We are looking among 11 crystals of three elements for one with a minimum direct gap of 4.668 eV, to within 0.100 eV. Each candidate is calculated separately with HSEsol in VASP 6.6.1. Keep in mind that the geometries were taken from a PBEsol relaxation done beforehand. The table below lists the mean atomic mass of each candidate, which is already known.

| candidate | mean atomic mass (u) |
|---|---|
| NaMnAs (P4/nmm) | 50.9 |
| In5CuSe8 (P-42m) | 90.7 |
| Ga5BAs6 (P3m1) | 67.4 |
| Sc2GaN3 (Immm) | 33.6 |
| Zn3SeS2 (P3m1) | 56.5 |
| GaAgO2 (P6_3/mmc) | 52.4 |
| CsSb2Se4 (P-1) | 98.9 |
| ScHF2 (P4/mmm) | 21.0 |
| Al4Sb3As (P-43m) | 68.5 |
| GaAl3As4 (R3m) | 56.3 |
| Cd3HgSe4 (P-43m) | 106.7 |

Earlier results for crystals of three elements show that those with a higher mean atomic mass mostly have a smaller minimum direct gap. We use this to guide the choice among the candidates.

For Al4Sb3As, the first candidate, the minimum direct gap is 1.575 eV. The result is below the target. We move to a lower mean atomic mass and pick ScHF2 (21.0 u), which gives 4.699 eV. That is within the tolerance, so this is the crystal we were looking for.